We searched 8 crystals of three elements for an effective hole mass of 0.7 mₑ within 0.1 mₑ, calculating one candidate at a time with PBEsol+D3 in SIESTA 5.4.2.

Earlier calculations give the band gap of each candidate:

| candidate | structure | band gap (eV) |
|---|---|---|
| Al2InP3 | P3m1 | 1.13 |
| Al2TeSe | R3m | 0.90 |
| CsPb2I5 | I4/mcm | 1.86 |
| BaSnF4 | P4/nmm | 3.33 |
| Mg4TeS3 | P3m1 | 1.41 |
| MgSn3O4 | I4mm | 1.21 |
| In3Se2S | Cm | 0.37 |
| MgZnI4 | P2/m | 2.12 |

For crystals of three elements, earlier results mostly pair a larger band gap with a larger effective hole mass, and this guides the search. The first candidate is BaSnF4, with an effective hole mass of 2.3 mₑ. Too high. Next is MgSn3O4, with the smaller band gap of 1.21 eV, giving 0.7 mₑ. This lies close enough to the target of 0.7 mₑ, which makes this crystal the answer.